## Screening crystals of three elements by maximum atomic spin moment

Out of 12 crystals of three elements, we look for one with a maximum atomic spin moment of 7.09 μB, within 0.20 μB, and compute the maximum atomic spin moment one candidate at a time with PBE+U in VASP 6.6.1. Earlier calculations tell us the volume per atom of all the candidates. Let us write them down.

\begin{tabular}{lrr}
\hline
candidate & structure & volume per atom (Å³) \\
\hline
EuInIr & Pnma & 23.6 \\
Gd3Ni6Pb2 & Im-3m & 18.2 \\
Eu12Rh5Sb & Immm & 30.5 \\
EuMg2Pd9 & R-3m & 18.0 \\
Cr2NiO4 & I4\_1md & 10.8 \\
Gd3Ag4Pb4 & C2/m & 25.5 \\
CoNi5O8 & F-43m & 10.1 \\
Mn2Al4O9 & Pbam & 12.2 \\
Eu2ReB2 & Pnma & 21.7 \\
VTl5O5 & C2/m & 19.8 \\
MnAg2F5 & C2/c & 14.9 \\
GdBS3 & Pna2\_1 & 19.8 \\
\hline
\end{tabular}

If we look at earlier results for crystals of three elements, a larger volume per atom mostly comes with a larger maximum atomic spin moment. We choose the next candidate with that in mind.

First up is Cr2NiO4. It comes out at 2.92 μB. Too low. We move to a larger volume per atom and take EuInIr, whose volume per atom is 23.6 Å³. It gives 6.71 μB. If we draw a straight line through the last two points, the target sits near a volume per atom of 24.9 Å³. The closest remaining candidate is Gd3Ag4Pb4, at 25.5 Å³, and it gives 6.95 μB. That matches what we want, so this crystal is our answer.